To determine the biaxial strain in the (001) plane at which ZnO (rock salt) attains a volume per atom of 10.410 Å³, within 0.030 Å³, a series of PBE calculations was carried out in VASP. Only the settings 0, +1.5, +3 and +4.5 % can be examined, as the runs are restricted to these values.

The value obtained at +1.5 %, the starting point, is 10.327 Å³. Because stretching a crystal usually gives it more volume, a result that is too low points to the side of the range where +3 % lies, and the run at that setting gave 10.462 Å³. No available setting meets the target of 10.410 Å³ within the tolerance. It falls between the results of the adjacent settings +1.5 % and +3 %, of which +3 % comes closest with 10.462 Å³. Linear interpolation between them places the target at roughly +2.4 %.